## A search among point defects in crystals that contain germanium for a given change in volume per atom

To identify which of 9 point defects in crystals that contain germanium has a change in volume per atom of −1.35 %, within 0.10 %, candidates are calculated singly with GFN1-xTB in tblite 0.8.0.

Previously calculated values of distance to the site's neighbours are as follows.

| candidate | crystal structure | defect | mean distance to neighbours (Å) |
|---|---|---|---|
| Ge5Sn3 | P3m1 | Tl-doped, cell of 32 atoms | 2.727 |
| Si7Ge3Sn2 | P3m1 | Bi-doped, cell of 36 atoms | 2.679 |
| Si7Ge | R-3m | N-doped, +0.8% biaxial strain in the (0001) plane, cell of 32 atoms | 2.314 |
| Si2Ge | Cm | Sn-doped, cell of 24 atoms | 2.622 |
| Si5Ge2Sn | P3m1 | Ga-doped, cell of 32 atoms | 2.485 |
| Si6GeC5 | Cm | 8.33% Ga | 2.096 |
| Si2Ge3Sn | Cm | Sb-doped, cell of 36 atoms | 2.649 |
| SiGe2Sn | R3m | Al-doped, cell of 28 atoms | 2.466 |
| Ge3Sn2 | Cm | As-doped, cell of 30 atoms | 2.569 |

Among point defects in crystals that contain germanium, those with a larger distance to the site's neighbours have mostly had a larger change in volume per atom in earlier results, and the search uses this as a guide.

1. For Tl-doped Ge5Sn3, the first candidate, the change in volume per atom comes out as 1.37 %.
2. The value lies above the target, so Al-doped SiGe2Sn, whose distance to the site's neighbours is smaller at 2.466 Å, is calculated next. It gives −1.31 %.

This matches the target within the tolerance, so this crystal is the one sought.